Selection of a crystal from crystals that contain nitrogen by its shear modulus

We search among 12 crystals that contain nitrogen for a crystal with a shear modulus of 36.5 GPa, within 8.0 GPa. We calculate the shear modulus for one candidate at a time with PBEsol in the unnamed code. The following table collects the formation energy of each candidate as obtained in earlier calculations.

| candidate | formation energy (eV/atom) |
|---|---|
| Sc5GaN6 (P-62m) | −1.635 |
| Ga2In3N5 (Imm2) | −0.191 |
| B6AsN5 (P31m) | −0.698 |
| Al5GaAs3N3 (P3m1) | −0.516 |
| MgGaInSnN4 (Pm) | −0.318 |
| Al2Ga4P3N3 (P3m1) | −0.458 |
| SiGe3N4O2 (P1) | −0.897 |
| ZnCdC2N4 (P-3m1) | 0.039 |
| HfTi2TaN4 (Pmm2) | −1.673 |
| WMo2N3 (C2/m) | −0.533 |
| SrTaNO2 (I4/mcm) | −2.460 |
| ScInN2 (Pmmn) | −0.912 |

The choice of candidates follows a trend seen in earlier results for crystals that contain nitrogen. In these, a higher formation energy usually comes with a lower shear modulus.

The search begins with B6AsN5, which yields 282.2 GPa.

Since the result is too high, the next candidate has a higher formation energy. ZnCdC2N4 (0.039 eV/atom) gives 24.7 GPa.

A straight line through the last two results puts the target at a formation energy of about 0.005 eV/atom. Of the remaining candidates, Ga2In3N5 comes closest (−0.191 eV/atom) and gives 69.0 GPa.

The search ends here without a match. Taken together with the rule that guides the search, the results so far place the wanted crystal at a formation energy between −0.191 eV/atom and 0.039 eV/atom, yet none of the untried candidates lies in that range. The closest result is that of ZnCdC2N4, with 24.7 GPa.